The search covers 11 crystals that contain rhodium for a maximum zone-centre phonon frequency without LO shift of 575 cm⁻¹, within 20 cm⁻¹. Each candidate is run separately with r2SCAN in VASP.

The volume per atom of every candidate is known from earlier calculations and listed below.

| candidate | volume per atom (Å³) |
|---|---|
| Al2CoRh (P4/mmm) | 12.30 |
| AlRh (CsCl type) | 13.23 |
| VRh (CsCl type) | 13.98 |
| NbRhGe (half-Heusler) | 17.47 |
| Al3Rh (P4/mmm) | 14.86 |
| ThRh2 (P6_3/mmc) | 18.98 |
| Mn3RhN (Pm-3m) | 10.34 |
| RhB (NiAs type) | 10.12 |
| Rh3Ge2Se2 (R-3m) | 17.05 |
| AlRh2 (I4/mmm) | 13.55 |
| Zr2Rh (I4/mcm) | 19.87 |

Since a larger volume per atom has mostly meant a lower maximum zone-centre phonon frequency without LO shift for crystals that contain rhodium in earlier results, the next candidate is picked by its volume per atom.

First candidate: Al2CoRh, with a maximum zone-centre phonon frequency without LO shift of 433 cm⁻¹. To go up, the next choice is RhB, whose volume per atom of 10.12 Å³ is smaller. It gives 564 cm⁻¹. This crystal fits the target, so the search stops here.